The search concerns 13 films that contain lead, of which one with an electron affinity of 3.581 eV (within 0.040 eV) is wanted. Each electron affinity is calculated separately with LDA in GPAW. Structures relaxed previously with r2SCAN were used for these calculations.

The candidates are listed below together with their band gap, taken from earlier calculations.

```
candidate          crystal structure    film  band gap (eV)
RbPb2AsBr2(11-20)              P-6m2   8.6 Å           0.73
PbS(110)                   rock salt  12.5 Å           1.02
MgPbS2(010)                     Pmmn  17.1 Å           1.32
PbO2(010)                       Pbcn  11.9 Å           0.16
PbF2(010)                       Pnma   9.6 Å           4.08
MgPbTeSe(11-20)                  R3m   4.3 Å           1.81
PbSO3(010)                    P2_1/m  10.6 Å           2.93
PbTe(11-20)                NiAs type  13.5 Å           0.51
Pb4Te2SeS(010)                  C2/m   8.8 Å           1.03
Pb3TeSe2(001)                   Immm  19.8 Å           0.20
PbSe(001)                  rock salt  15.6 Å           0.66
CdPbSeS(10-10)                P6_3mc  10.7 Å           1.34
SnPbTe2(110)                  P4/mmm   9.6 Å           0.34
```

The choice is guided by earlier results for films that contain lead, in which those with a larger band gap mostly have a smaller electron affinity.

SnPbTe2(110) is calculated first and yields 4.132 eV. The value lies above the target. The next candidate, PbS(110), has a larger band gap (1.02 eV) and yields 3.788 eV. With a straight line through the last two results, the target is placed at a band gap of about 1.43 eV. Of the candidates left, CdPbSeS(10-10) is nearest, at 1.34 eV, and the result is 4.231 eV. With CdPbSeS(10-10), the search moves away from the target despite the rule of thumb, indicating that the band gap is not all that counts. Further candidates are considered. As the value is too high, MgPbTeSe(11-20) is calculated next, its band gap being larger at 1.81 eV. The result is 3.583 eV. The crystal sought is thus found after four runs.